How to screen films with (100) faces for a target ionisation energy

Here we look for a crystal with an ionisation energy of 8.019 eV, within 0.200 eV, among 17 films with (100) faces. One candidate at a time is calculated with LDA using Quantum ESPRESSO.

Before we start, let's look at the band gap of each candidate, as found in earlier calculations.

```
candidate       crystal structure    film  band gap (eV)
BaCuTeF(100)               P4/nmm   8.6 Å            1.3
ZnHgF4(100)                  Cmmm  14.0 Å            1.3
GaAlP2(100)                 P-4m2  13.4 Å            0.8
ScInN2(100)                  C2/m   6.8 Å            1.4
TaNbO5(100)                Pmn2_1   5.7 Å            2.3
ZnHg4Te5(100)                Imm2   6.7 Å            0.9
SrTiO3(100)                I4/mcm   5.4 Å            3.3
ZnO(100)                 P4_2/mnm  11.1 Å            1.0
InHO2(100)                 Pmn2_1   4.9 Å            1.6
HfSnO4(100)                  Cmmm  13.4 Å            1.5
Ga3SbAsP(100)                Imm2   8.1 Å            0.5
Cd2SeS(100)                Pmn2_1   8.3 Å            1.6
HfTiO4(100)               P-42_1m   9.3 Å            3.0
Sr2ZrTiO6(100)               I4/m   5.6 Å            3.7
LiZrSiP(100)               P4/nmm   3.5 Å            0.4
MgZn2O3(100)                 C2/m  13.4 Å            0.6
PbClF(100)                 P4/nmm   6.0 Å            3.1
```

For films with (100) faces, earlier results show a common pattern: when the band gap is larger, the ionisation energy is mostly higher as well. Let's use that to pick candidates.

As a first try, MgZn2O3(100) gives 4.917 eV.

This is too low, so a crystal with a larger band gap is taken next: HfTiO4(100), with 3.0 eV. It gives 7.879 eV.

This crystal matches the target, which ends the search after two runs.